To find the strain along [100] under uniaxial stress that gives Al2SbP (P-4m2) a uniaxial stress of 1.470 GPa (within 0.200 GPa), we ran a series of PET-OMat-S calculations in UPET. Only the settings -2, -1, +1 and +2 % can be used here, so any value in between has to be judged from these runs.

Run 1 is at +1 % and yields 0.957 GPa. At this point the result is too low. It is known that more stretching needs more tensile stress. Following that, the next run uses +2 %, and the value there is 1.832 GPa. The search ends without a match. Settings +1 % and +2 % are adjacent and bracket the target of 1.470 GPa, yet both miss the tolerance. Of the two, +2 % comes closest with 1.832 GPa. Interpolating linearly between them puts the target at roughly +1.6 %.